Screening of films that contain boron for a target net spin moment per atom

The task was to find which of 10 films that contain boron had a net spin moment per atom of 0.7 μB, within 0.1 μB. The net spin moment per atom was calculated with PBE in VASP for one candidate at a time.

The following table gives the density of states near the Fermi level of the candidates, which had been calculated earlier.

```
candidate,crystal structure,film,DOS within 0.2 eV of the Fermi level (states/eV per atom)
AlCo2B(110),–,"8 Å, B at the surface",0.7
Fe3CoB2(110),Fmm2,7.2 Å,0.8
Fe2CoNiB2(110),Fmm2,5.4 Å,0.8
Mn3CoB4(001),–,"8 Å, Co at the surface",0.6
FeNiB2(010),Amm2,7.3 Å,0.6
Hf2V3B5(110),–,"8 Å, Hf at the surface",0.6
FeW2B2(100),Immm,7.9 Å,0.6
FeCoB(010),Pbcm,7.5 Å,0.9
Cr3Fe2B5(001),–,"7 Å, Fe at the surface",0.7
MnCo2B3(100),–,"8 Å, Mn at the surface",0.5
```

The choice was guided by earlier results for films that contain boron, in which a higher density of states near the Fermi level was mostly found together with a larger net spin moment per atom.

For the first candidate, Fe3CoB2(110), the net spin moment per atom was 1.2 μB. Since the result was above the target, I moved to a lower density of states near the Fermi level and took Mn3CoB4(001) (0.6 states/eV per atom). This gave 0.7 μB. This matched the target of 0.7 μB, and the search was stopped.